Which of 14 crystals that contain tellurium has a band gap of 2.1 eV, within 0.1 eV? To answer this, we calculate the band gap with RPBE in GPAW, one candidate at a time. These calculations start from structures that had been relaxed with r2SCAN, not with the method used for the values themselves.

The mean atomic mass is already known for every candidate and is listed in the table below.

| candidate | structure | mean atomic mass (u) |
|---|---|---|
| Ba2GeTe2Se2 | P2_1/m | 109 |
| Hf2Te3Se | Pm | 136 |
| Cd5HgTe3S3 | P3m1 | 103 |
| MgGe2TeO6 | Fm-3m | 39 |
| Rb2Te | antifluorite | 100 |
| Sr2CuTeO6 | I4/m | 46 |
| Hg2TeSe | R3m | 152 |
| Ba2GeTeSe2S | Pm | 95 |
| Ba4Ge2Te3Se4S | Pm | 102 |
| Cd4Te3Se | Cm | 114 |
| SiGeSnTe6 | Cc | 109 |
| Cd2Pb2TeSe2S | Pm | 120 |
| ZnSnTeSe | Pm | 98 |
| Mg4HgTe5 | I-4 | 94 |

The choice is guided by earlier results for crystals that contain tellurium. In these, a higher mean atomic mass mostly comes with a smaller band gap. Our first choice is Hf2Te3Se, and its band gap turns out to be 0.0 eV. That is too low, so the next candidate should have a lower mean atomic mass: Sr2CuTeO6, at 46 u. It gives 0.4 eV. As the value falls short of the target, a crystal with a lower mean atomic mass is chosen next. This is MgGe2TeO6, at 39 u, and the result is 2.1 eV. That is close enough to 2.1 eV, and the search ends with this crystal.